### Search among crystals of space group R-3m for a target density

Which of 11 crystals of space group R-3m has a density of 5.52 g/cm³, within 0.20 g/cm³, is determined with CHGNet 0.3.0 in the chgnet package, the density being calculated for one candidate at a time.

Values of the mean atomic mass are known for all candidates and are summarised below.

```
candidate,mean atomic mass (u)
GaSb,95.7
Lu2C,120.7
RbLaO2,64.1
GeC,42.3
Zr4WC5,60.9
CaMgO2,24.1
NaNiO2,28.4
Co3CuPd4O8,49.6
LiAlO2,16.5
HfSnO4,60.2
LaNi3,78.7
```

Earlier results for crystals of space group R-3m show that a higher mean atomic mass mostly goes with a higher density. This is used to guide the choice.

1. The search starts with LiAlO2, giving 3.29 g/cm³.
2. The result falls short of the target, and a candidate with a higher mean atomic mass is therefore chosen, namely Co3CuPd4O8 (49.6 u). It yields 7.53 g/cm³.
3. A mean atomic mass of about 33.9 u is estimated for the target by a straight line through the last two points. NaNiO2, with 28.4 u, comes nearest and yields 4.59 g/cm³.
4. The last two results, joined by a straight line, suggest a mean atomic mass of about 35.1 u. Among those left, GeC (42.3 u) is closest, and it gives 5.49 g/cm³.

This crystal is therefore the one sought, and the search is ended.